The task in this entry is to find the biaxial strain in the (001) plane at which the minimum direct gap of HfGeO4 (Cmmm) comes to 1.735 eV, with a tolerance of 0.010 eV. I use LDA in VASP. The available settings are limited to -3, -1.5, 0, +1.5 and +3 %. No other settings can be run.

The first run, at 0 %, gives 1.633 eV. That is too low, and one run does not show which way to go, so I make a second run at +1.5 %. It gives 1.582 eV.

Drawing a straight line through the two latest results, I expect the target at roughly -3.0 %. The nearest setting I can use is -3 %. It gives 1.741 eV. With this value inside the tolerance, the search is complete after three runs.